Screening crystals that contain tantalum for density of states near the Fermi level

Among 12 crystals that contain tantalum, which has a density of states near the Fermi level of 0.886 states/eV per atom, within 0.040 states/eV per atom? We calculate the density of states near the Fermi level for one candidate after another with r2SCAN in the unnamed plane-wave code.

The volume per atom of each candidate is known from earlier calculations and is listed below.

| candidate | structure | volume per atom (Å³) |
|---|---|---|
| ZrHf2TaN4 | I-4m2 | 11.44 |
| Ta2Nb | CdI2 type | 18.04 |
| TaV6 | I4/mmm | 13.99 |
| TiTaAlC | P-3m1 | 14.07 |
| HfTaSi | Fmmm | 17.06 |
| TiTaN2 | I4_1/amd | 10.08 |
| ScTa | P-3m1 | 20.62 |
| TiTa2C3 | I4/mmm | 10.82 |
| TaNbMo | P3m1 | 17.13 |
| TiTaN2 | P-6m2 | 10.07 |
| TiTaSi | P-62m | 15.64 |
| TaV2MoGe2 | P4mm | 14.85 |

In earlier results for crystals that contain tantalum, crystals with a larger volume per atom mostly have a higher density of states near the Fermi level. This rule, which applies to crystals that contain tantalum, directs the search. A first calculation, for TiTaAlC, yields a density of states near the Fermi level of 0.261 states/eV per atom. The result is below target, so a larger volume per atom is called for. Ta2Nb has 18.04 Å³ and comes out at 1.252 states/eV per atom. The line through the two most recent results reaches the target near a volume per atom of 16.57 Å³. We take HfTaSi (17.06 Å³) and obtain 0.520 states/eV per atom. Linear estimate from the last two points: a volume per atom of about 17.55 Å³. The closest remaining candidate is TaNbMo, at 17.13 Å³, which gives 0.895 states/eV per atom. The condition is satisfied, and the search is complete after four runs.